Among 11 crystals that contain barium, we look for one with a band gap of 3.13 eV, within 0.20 eV, calculating the band gap with WC in FLEUR MaX-R8.1 for one candidate at a time. Structural relaxation was carried out separately, with PBE, ahead of these calculations.

Below, the candidates are listed together with their known mean atomic mass.

```
candidate,structure,mean atomic mass (u)
BaS,rock salt,85
Ba2CdOsO6,Fm-3m,67
BaF2,fluorite,58
BaCa2AsP,P4mm,65
BaSr2AsP,P4mm,84
BaCaO2,P4/mmm,52
BaZn2Ga2,P4/nmm,82
BaLuAl4Ge4,P2/m,71
BaClF,P4/nmm,64
BaCaTi2O6,P4/mmm,37
Ba2ZrSnO6,Fm-3m,58
```

For crystals that contain barium, earlier results indicate that the band gap is mostly smaller where the mean atomic mass is higher. We rely on this when choosing candidates.

1. We begin with BaClF, whose band gap comes out at 5.30 eV.
2. Being above the target, this calls for a candidate with a higher mean atomic mass. BaZn2Ga2, at 82 u, gives 0.00 eV.
3. Drawing a straight line through the last two points, we expect the target at a mean atomic mass of roughly 71 u. BaLuAl4Ge4, at 71 u, is the nearest of those remaining and gives 0.00 eV.
4. The result falls short of the target, which points to a lower mean atomic mass. We therefore take BaCa2AsP (65 u) and obtain 1.55 eV.

Our results, together with the rule that guided the search, narrow the mean atomic mass of the wanted crystal to a window from 64 u to 65 u. No untried candidate lies in that window, so the search ends here after four runs. The closest result was 1.55 eV for BaCa2AsP.